The density of Si5Ge3C4 (Pm) is to be brought to 4.118 g/cm³ (tolerance 0.007 g/cm³) by varying the biaxial strain in the (100) plane. Each run uses PBE in VASP. Runs can be set up at -1.6, -0.8, 0, +0.8 and +1.6 %. Intermediate settings are not possible.

At 0 % the first run gives 4.088 g/cm³. The value is too low. Stretching a crystal usually lowers its density, so the search moves to −1.6 %, which gives 4.157 g/cm³. From a linear estimate through the last two points, the target lies at about −0.70 %. The nearest setting available is −0.8 %, which gives 4.122 g/cm³. The target was 4.118 g/cm³, and this result is within tolerance. Done.

Runs, in chronological order:

```json
[
  {"strain (%)": 0, "density (g/cm³)": 4.088},
  {"strain (%)": -1.6, "density (g/cm³)": 4.157},
  {"strain (%)": -0.8, "density (g/cm³)": 4.122}
]
```